**Searching crystals of space group Pm that contain germanium for a given Debye temperature**

Which of 13 crystals of space group Pm that contain germanium has a Debye temperature of 468 K, within 10 K? To answer this, the candidates are calculated one at a time with PET-OMat-S in UPET 0.3.1. The following table collects known values. It lists the mean nearest-neighbour distance of each candidate, as found in earlier calculations.

| candidate | mean nearest-neighbour distance (Å) |
|---|---|
| Ni2PtSi2Ge | 2.4069 |
| Sr4Ca4Ge3Sn | 3.1720 |
| CoNi6IrSi4Ge4 | 2.3340 |
| SiGeSn3 | 2.6256 |
| Pt4SiGe3 | 2.4583 |
| Si4GePbN8 | 1.7793 |
| Nb3Ru3Si2GeSn | 2.4858 |
| Pd4Si3Ge | 2.4686 |
| Ni2Ru2SiGe3 | 2.3995 |
| VCo8Si2Ge | 2.3420 |
| Co2Ni2Si3Ge | 2.2941 |
| VPt7Si5Ge3 | 2.4703 |
| Pd4SiGe3 | 2.5018 |

Earlier work on crystals of space group Pm that contain germanium gives a rule. A larger mean nearest-neighbour distance mostly means a lower Debye temperature. The search follows this rule.

The first calculation is for SiGeSn3. Its Debye temperature is 246 K.

Since this is too low, Si4GePbN8 is chosen next. Its mean nearest-neighbour distance, 1.7793 Å, is smaller. It gives 561 K.

This lies above the target. A crystal with a larger mean nearest-neighbour distance is tried next: CoNi6IrSi4Ge4, at 2.3340 Å. The result is 399 K.

The result is too low. The next candidate is Co2Ni2Si3Ge, with a smaller mean nearest-neighbour distance of 2.2941 Å. It gives 464 K.

This is the crystal that was looked for. The search ends here.